On the biaxial strain in the (0001) plane at which CuPt (R-3m) attains a set Drude plasma energy

The search concerns CuPt (R-3m): which biaxial strain in the (0001) plane gives a Drude plasma energy of 6.68 eV, within 0.02 eV? It is carried out with r2SCAN in the unnamed code. Only the settings 0, +1, +2 and +3 % can be used for runs.

The search begins at 0 %, which gives 7.16 eV.

The result from the first run, made at one end of the settings, is too high. The search is thus confined to one side, and +2 % follows. The value obtained is 6.82 eV.

A straight line through the last two runs reaches the target at about +2.8 %. The nearest available setting, +3 %, gives 6.67 eV.

This is close enough to the target. The search was completed in three runs.